Goal: a minimum direct gap of 3.358 eV, within 0.100 eV, among 14 crystals that contain bismuth. Method: r2SCAN+D4 in VASP, applied to one candidate after another. Structure relaxation was done separately, with PBE+D3(BJ). The table gives the known mean atomic mass of each candidate:

```
candidate,mean atomic mass (u)
BiSbTe2S (R3m),123.6
BiSBr (Pnma),107.0
BiSbTeSe2 (R3m),123.3
Bi4BrCl3O4 (Amm2),90.5
BiClO (P4/nmm),86.8
BiSbSe2I2 (Pmn2_1),123.7
Bi4Sb2Te9 (C2/m),148.5
InBi2SbTe6 (Pm),142.0
BiSbTe3 (R3m),142.7
Ca4BiI5 (I4/mmm),100.4
Bi2Sb2Te3Se3 (Pm),128.1
BiSbSe3 (Pnma),113.5
Bi2Te2S (R-3m),141.0
InBi3Se3S3 (R3m),107.5
```

For crystals that contain bismuth, mean atomic mass and minimum direct gap tend to move in opposite directions. A higher mean atomic mass mostly means a smaller minimum direct gap. This trend steers the search.

1. The search begins with Bi4Sb2Te9, which gives 0.308 eV.
2. We are below the target. We pick a crystal with a lower mean atomic mass. That is Bi4BrCl3O4, with 90.5 u, and it gives 2.904 eV.
3. The result is too low. BiClO has a lower mean atomic mass, namely 86.8 u. It comes out at 3.360 eV.

The target was 3.358 eV. This crystal meets it, so the search stops here.